We calculate the minimum direct gap of 14 crystals of space group I-4 one by one with PBE in VASP until one reaches 0.9 eV within 0.2 eV.

Earlier calculations give the volume per atom of each candidate, as the following table lists.

| candidate | volume per atom (Å³) |
|---|---|
| Zr2HfGeO8 | 11.158 |
| ZnHgSiTe4 | 33.506 |
| Si9Ge | 20.717 |
| In5AsP4 | 27.043 |
| MgZnCd2S4 | 23.701 |
| Sc2CdS4 | 27.578 |
| YTaSi2O8 | 10.187 |
| LiZrHfBiO6 | 13.369 |
| Si5GeN8 | 10.046 |
| InPS4 | 26.065 |
| LiGeBO4 | 10.341 |
| ZnGa2Se4 | 25.060 |
| ZnIn2Te4 | 35.197 |
| MgSO4 | 17.762 |

Earlier results establish a rule that holds for crystals of space group I-4: as the volume per atom rises, the minimum direct gap mostly falls. This rule steers the search.

Our first calculation, for MgSO4, gives a minimum direct gap of 5.5 eV.

The value exceeds the target, so we move to ZnIn2Te4, whose volume per atom of 35.197 Å³ is larger. It gives 0.8 eV.

With this value within the tolerance, the search has found its crystal after two runs.